**Which of the crystals that contain potassium comes closest to the wanted band gap**

This search runs through 11 crystals that contain potassium to find a band gap of 1.186 eV, allowing 0.080 eV. Calculations with revPBE in GPAW are done for one crystal at a time. Relaxation of the structures was done separately, with PBE, before the present calculations. The table gives the known mean atomic mass for every candidate.

```
candidate      structure  mean atomic mass (u)
KSrTiBiO6          F-43m                    48
K2NaGaP2            Ibam                    39
K2BrCl            P4/mmm                    48
KLiNb2O6              R3                    33
KYPt2Bi2            Pmm2                   156
K2SnI6            P4/mnc                   106
K8Ag2Au2Bi3Sb         Cm                   104
KLiSO               P3m1                    24
K4AgAuBiSb            Cm                    99
K2SnBr6           P4/mnc                    75
K4AgAuBi2           C2/m                   110
```

The choice is guided by earlier results for crystals that contain potassium. In these, a higher mean atomic mass mostly accompanies a smaller band gap.

The search starts with K4AgAuBi2, which gives 0.732 eV. The result falls short of the target. The next candidate should have a lower mean atomic mass, and K4AgAuBiSb, at 99 u, is chosen. It yields 0.991 eV. The value lies below the target. Next comes K2SnBr6, which has a lower mean atomic mass, namely 75 u, and gives 1.625 eV. The search ends without a match. From the results so far and the rule guiding the search, the wanted crystal should have a mean atomic mass between 75 u and 99 u. None of the untried candidates falls in that interval. The closest result was that of K4AgAuBiSb, at 0.991 eV.